Searching crystals of two elements for a target density

Target: a density of 7.7 g/cm³ ± 0.2 g/cm³, among 11 crystals of two elements. Each density is calculated individually with LDA in CP2K. The candidates and their known mean atomic masses are listed here.

| candidate | structure | mean atomic mass (u) |
|---|---|---|
| SnP3 | R-3m | 52.91 |
| Sb2Se3 | Pnma | 96.09 |
| Al3Cu | Cmmm | 36.12 |
| Si3Ge | P3m1 | 39.22 |
| MgSe2 | Pa-3 | 60.75 |
| MoB2 | P6/mmm | 39.19 |
| Si5C | Cmc2_1 | 25.41 |
| YSn3 | Cu3Au type | 111.26 |
| Al3S2 | R32 | 29.01 |
| YAg | CsCl type | 98.39 |
| LaGa6 | Pm-3m | 79.61 |

The choice of candidate follows a trend seen in earlier results for crystals of two elements: a higher mean atomic mass mostly comes with a higher density. The first candidate is Sb2Se3, with a density of 6.1 g/cm³. Since the value is too low, we choose YSn3, whose mean atomic mass is higher at 111.26 u. The result is 7.6 g/cm³. This crystal meets the target of 7.7 g/cm³ within tolerance, so the search stops.